The density of CsKH2F4 (I422) should come to 3.04 g/cm³, give or take 0.01 g/cm³. We vary the biaxial strain in the (001) plane and compute the density with PET-OMat-S+D3(BJ) in UPET 0.3.1. Calculations exist for 0, +0.8, +1.6 and +2.4 % and for no other settings.

The first run, at +1.6 %, gives 3.07 g/cm³. Because stretching a crystal usually lowers its density, a result that is too high calls for a move toward +2.4 %. That run gives 3.04 g/cm³. The result meets the tolerance. We stop here.